Calculations with PBEsol in FLEUR were used to determine the share of Cs replaced by Rb at which Cs2IBr (P4/mmm) attains a band gap of 3.51 eV, within 0.02 eV. Within this study, runs can be made at 0, 25, 50, 75 and 100 % and at no other setting.

Starting from 25 %, we obtain 3.64 eV. Being too high, the result alone does not indicate the way to go, so we tried 75 % next and obtained 3.40 eV. The linear estimate from the last two runs is about 52 %. Choosing the nearest setting, 50 %, gives 3.50 eV. This lies within the tolerance, and the search for 3.51 eV ended after three runs.

A full record of the runs, kept in the order of execution, is given in the table below.

```
share replaced (%)	band gap (eV)
25	3.64
75	3.40
50	3.50
```